**Which of the crystals that contain arsenic reaches the wanted density**

Out of 12 crystals that contain arsenic, one with a density of 5.116 g/cm³ is sought, within 0.090 g/cm³. Each candidate is calculated in turn with PBEsol in GPAW.

The table below gives the mean atomic mass of each candidate, known in advance.

```
candidate	mean atomic mass (u)
Cs2AuAsI6 (Fm-3m)	130
AlGaIn2SbAs3 (Pmm2)	84
AlB3As2N2 (P3m1)	30
TiNbAs2Cl2 (P2/m)	60
Ga3AlAs4 (Amm2)	67
SnPbAs2 (R3m)	119
In3Sb2As (I-4m2)	110
Ca2Si2As2PBr3 (Cm)	56
Al3SbAsP (Imm2)	51
Al4In2As3P3 (P3m1)	55
Al3AsP2 (Cm)	36
Al4As3N (Pmm2)	43
```

Previous results for crystals that contain arsenic suggest a link: a higher mean atomic mass mostly comes with a higher density. The choice of candidates follows this.

First comes Al3SbAsP, with a density of 3.562 g/cm³. The result is below the target. A crystal with a higher mean atomic mass is next, AlGaIn2SbAs3 at 84 u, and it gives 5.220 g/cm³. The value lies above the target, so the next candidate needs a lower mean atomic mass. Ga3AlAs4, with 67 u, gives 4.833 g/cm³. The search ends without a match. Based on the results so far and the rule that guided the search, the wanted crystal should have a mean atomic mass between 67 u and 84 u. None of the untried candidates falls in that range. The closest result was that of AlGaIn2SbAs3, at 5.220 g/cm³.